Task: find the biaxial strain in the (0001) plane at which AlGa2P3 (P3m1) has a minimum direct gap of 1.97 eV, give or take 0.03 eV. Each run uses PBEsol in FLEUR. Only a fixed set of settings is allowed: -1, 0, +1 and +2 %.

At 0 %, the starting point, the value is 1.88 eV. This falls short of the target. One result alone does not show the direction, so the next run is at −1 %. It returns 1.98 eV. The target is met, so the search finishes.